# Screening crystals that contain sodium for a target Young's modulus

The search covers 12 crystals that contain sodium. For each candidate, VASP calculates the Young's modulus with LDA. The target is 43.8 GPa, with a tolerance of 10.0 GPa.

For each candidate, the formation energy is already known from earlier calculations. The table shows these values.

| candidate | structure | formation energy (eV/atom) |
|---|---|---|
| NaInO | P4/mmm | -1.13 |
| NaLiTa2O6 | Cmmm | -2.97 |
| NaAsF4 | R-3m | -2.42 |
| NaMoO3 | cubic perovskite | -2.41 |
| Na2TaNbO6 | R3 | -2.94 |
| Na2Mg3Te4 | P-43m | -0.80 |
| Na2Cd3Te4 | P-43m | -0.49 |
| Na4Ag4TeSe2S | I4mm | -0.58 |
| NaNbSeS | P-6m2 | -1.25 |
| NaSbF4 | R-3m | -2.63 |
| NaLi3O2 | Pn-3m | -1.82 |
| Na2MgHg | P6_3/mmc | -0.16 |

Earlier results cover crystals that contain sodium. They show that a higher formation energy mostly comes with a lower Young's modulus. The workflow uses this to pick candidates.

The first calculation is for NaLiTa2O6. The Young's modulus is 279.2 GPa. The target is lower than this result. The next choice is Na2Cd3Te4, whose formation energy is higher, at -0.49 eV/atom. It gives 25.0 GPa. The linear estimate through the last two points is a formation energy of about -0.67 eV/atom. No remaining candidate matches it exactly. Na4Ag4TeSe2S is nearest, at -0.58 eV/atom, and gives 47.5 GPa. This crystal is the one that was looked for. The search ends here.